### Reaching a chosen lattice parameter b in Cd6Te3Se2S (Cm) by adjusting the share of Cd replaced by Mg

At which share of Cd replaced by Mg does Cd6Te3Se2S (Cm) attain a lattice parameter b of 4.369 Å, within 0.003 Å? PET-OMAD-S calculations in UPET 0.3.1 address this. We considered exclusively the values 0, 16.7, 66.7, 83.3 and 100 %.

The first run, at 66.7 %, gives 4.377 Å. Above target after one run, the search continues at 83.3 %, with a result of 4.367 Å.

Agreement with the target of 4.369 Å is within the tolerance, which concludes the search after two runs. Exactly 4.369 Å corresponds, by interpolation, to roughly 80.0 %.